The task is to find the biaxial strain in the (001) plane at which Pd3PtGe4 (Pm) has a density of 10.574 g/cm³, within 0.010 g/cm³. The calculations use PBEsol in VASP. The available settings are limited to -3, -2, -1 and 0 %.

A first calculation at 0 % yields 10.487 g/cm³.

So far the value is too low. It is known that stretching a crystal usually lowers its density. This points to -1 % as the next setting. The result is 10.568 g/cm³. With 10.568 g/cm³ at -1 %, the target of 10.574 g/cm³ is met.